Target density in crystals of space group R3

Among 9 crystals of space group R3, the target is a density of 4.6 g/cm³ to within 0.1 g/cm³. Calculations use PBEsol in CP2K and treat one candidate at a time. The mean atomic mass of each candidate is already known and listed below.

\begin{tabular}{lr}
\hline
candidate & mean atomic mass (u) \\
\hline
Mg2GeSnO6 & 34 \\
ZnCdSi2O6 & 33 \\
Sc3GaIn2N6 & 43 \\
Li2VBiO6 & 37 \\
Li2GeTeO6 & 31 \\
MgZnSn2O6 & 42 \\
AlGa3O6 & 33 \\
LaRuBi2O6 & 75 \\
Al3GaO6 & 25 \\
\hline
\end{tabular}

The search draws on a trend seen earlier for crystals of space group R3: a higher mean atomic mass mostly comes with a higher density.

The search begins with Li2GeTeO6, which gives 4.8 g/cm³. Above target, so the search moves to Al3GaO6, with a lower mean atomic mass (25 u), and obtains 4.6 g/cm³. This is the crystal the search was looking for.